Setting the transverse strain of Co4RuSi10 (R-3m) by adjusting the strain along [0001] under uniaxial stress

The aim is to find the strain along [0001] under uniaxial stress giving Co4RuSi10 (R-3m) a transverse strain of −0.51 %, accurate to 0.10 %. Each run is a PET-OMat-S calculation in UPET. Only the settings -3, -1.5, +1.5 and +3 % are available for runs.

Starting at +3 %, the result is −0.99 %.

As a crystal that is stretched in one direction usually shrinks across it, and the result so far is too low, −1.5 % is tried next. It yields 0.53 %.

A straight line through the last two runs reaches the target at about +1.6 %. The nearest available setting is +1.5 %, which gives −0.49 %.

That is within the tolerance, and the search is complete.